**InAlN2 (R3m): adjusting biaxial strain in the (0001) plane to reach a given volume per atom**

We looked for the biaxial strain in the (0001) plane that brings the volume per atom of InAlN2 (R3m) to 13.18 Å³ (tolerance 0.03 Å³), calculating with PBEsol in VASP. The settings open to us are limited to -1.6, -0.8, 0, +0.8 and +1.6 %.

A first calculation at 0 % yields 12.89 Å³. At this stage the value is too low. Given that stretching a crystal usually gives it more volume, the next setting is +0.8 %, at 13.05 Å³. From the last two runs, a linear estimate gives roughly +1.45 %. The run at +1.6 %, the closest available, yields 13.20 Å³. Close enough to 13.18 Å³, so the search is complete.